Searching crystals of three elements for a target elastic constant C12

We look for a crystal among 11 crystals of three elements whose elastic constant C12 is 28.57 GPa, to within 3.00 GPa. Each candidate is calculated separately with WC, using GPAW. We begin from values obtained in earlier calculations. The volume per atom of each candidate is shown below.

| candidate | volume per atom (Å³) |
|---|---|
| InAlSb2 (P-4m2) | 31.5 |
| GaAlSb2 (P-4m2) | 28.8 |
| HfNiSn (half-Heusler) | 18.4 |
| GaB3P4 (P-43m) | 13.7 |
| AlInAs2 (P-4m2) | 25.3 |
| LaAlGa (P-6m2) | 24.0 |
| KTaO3 (cubic perovskite) | 12.7 |
| HfInAu (half-Heusler) | 21.8 |
| ZrCoP (half-Heusler) | 15.0 |
| TiInAu (half-Heusler) | 20.4 |
| Al2SbAs (P-4m2) | 25.9 |

For crystals of three elements, earlier results indicate that the elastic constant C12 is mostly lower when the volume per atom is larger. The next candidate is chosen with this in mind. For HfInAu, the first candidate, the elastic constant C12 is 98.34 GPa. We are above the target and go to a larger volume per atom: the calculation for GaAlSb2, with a volume per atom of 28.8 Å³, yields 22.32 GPa. That is too low, so a crystal with a smaller volume per atom is next: Al2SbAs, with a volume per atom of 25.9 Å³. It gives 26.52 GPa. This value matches the target of 28.57 GPa, so the crystal is the one sought, and we stop here.